Matching a target density within crystals of space group P3m1 that contain sulfur

We calculate the density of 11 crystals of space group P3m1 that contain sulfur one by one with r2SCAN+D3(BJ)-ATM in the unnamed plane-wave code until one reaches 3.573 g/cm³ within 0.200 g/cm³. Below, we list the mean atomic mass of each candidate, available before the search.

```
candidate  mean atomic mass (u)
ReW3Se3S5                 94.58
Zn4SeS3                   54.58
TaMoTeS3                  83.45
HfTaSeS3                  89.10
TaReTeS3                  98.49
MgZnSeS                   50.18
HfSeS                     96.51
VW3Se2S6                  79.40
MgZn3S4                   43.59
In2SeS                    85.17
WMoSeS3                   75.82
```

Among crystals of space group P3m1 that contain sulfur, a higher mean atomic mass mostly goes with a higher density, according to earlier results. The search uses this to pick candidates.

The search begins with Zn4SeS3. Its density is 4.507 g/cm³. Too high. We therefore turn to MgZn3S4, whose mean atomic mass is lower at 43.59 u, and obtain 3.603 g/cm³. This crystal is the one the search looks for, so it ends here.